Sought here is a crystal among 11 crystals with the zinc-blende structure with a band gap of 0.916 eV, within 0.100 eV. Values come from optB88-vdW in SIESTA, one candidate at a time.

Already known for every candidate is its mean atomic mass, given here.

| candidate | mean atomic mass (u) |
|---|---|
| GaAs | 72.3 |
| BeSe | 44.0 |
| MgS | 28.2 |
| SnC | 65.4 |
| GaSb | 95.7 |
| HgTe | 164.1 |
| InP | 72.9 |
| ZrC | 51.6 |
| SrO | 51.8 |
| InSb | 118.3 |
| ZnO | 40.7 |

Guiding the choice is a trend from earlier results for crystals with the zinc-blende structure: those with a higher mean atomic mass mostly have a smaller band gap.

A first calculation, for MgS, returns 3.431 eV. Too high. Turning to a higher mean atomic mass, the next candidate is GaSb (95.7 u), which gives 0.000 eV. From the last two results, a straight line points to a mean atomic mass near 77.7 u. Running InP, at 72.9 u, gives 0.370 eV. Drawing a straight line through the last two points suggests a mean atomic mass of roughly 39.3 u, so ZnO (40.7 u) is next. It gives 0.905 eV. With a result matching 0.916 eV, this crystal is the one looked for. It took four runs.